Fermi velocity of Cd (hcp) tuned by strain along [0001] under uniaxial stress

The question was at which strain along [0001] under uniaxial stress the Fermi velocity of Cd (hcp) came to 14.450 ×10⁵ m/s, within 0.030 ×10⁵ m/s. This was answered by PBEsol calculations in the unnamed code. The runs were limited to -0.8, 0, +0.8 and +1.6 %. No other settings were possible.

The series began at -0.8 %, with a result of 13.982 ×10⁵ m/s.

The result of the first run, made at an end of the range of settings, was too low. That left only the settings on one side. +0.8 % was tried next and gave 14.438 ×10⁵ m/s. That met the target within the tolerance. The search was closed after two runs.